The minimum direct gap of crystals of four elements and a search for a target value

This part looks for a crystal among 12 crystals of four elements whose minimum direct gap is 4.26 eV, with a tolerance of 0.10 eV. Candidates are calculated one after the other with r2SCAN, using GPAW 26.7.0. The mean nearest-neighbour distance of each candidate is already known from earlier calculations and is listed in the table below.

| candidate | mean nearest-neighbour distance (Å) |
|---|---|
| Zr2Si2SO7 (Cm) | 1.75 |
| Hf2Si2SO7 (Cm) | 1.75 |
| ScTi2CuO6 (I-42m) | 2.01 |
| CsPbBrCl2 (P4/mmm) | 3.10 |
| SrSn2PbO6 (Fm-3m) | 2.20 |
| Sc2AlInN4 (I-4m2) | 2.14 |
| Ti4PdPt3Sn4 (P-43m) | 2.66 |
| YCd2PC (P4mm) | 2.38 |
| TaSn2BiO6 (Fm-3m) | 2.21 |
| Tl2SnAs2S6 (P-3) | 2.46 |
| Sr2ZnWO6 (Fm-3m) | 2.11 |
| RbMgScN2 (P-4m2) | 2.33 |

For crystals of four elements, previous calculations suggest that a larger mean nearest-neighbour distance usually goes together with a smaller value of the minimum direct gap. The search made use of this trend.

For the first candidate, SrSn2PbO6, the calculated minimum direct gap is 2.36 eV. Since the result is below the target, a crystal with a smaller mean nearest-neighbour distance is chosen next. This is Hf2Si2SO7, whose mean nearest-neighbour distance is 1.75 Å, and it gives 4.22 eV. This is within the tolerance of the target, so this crystal is the one that was looked for.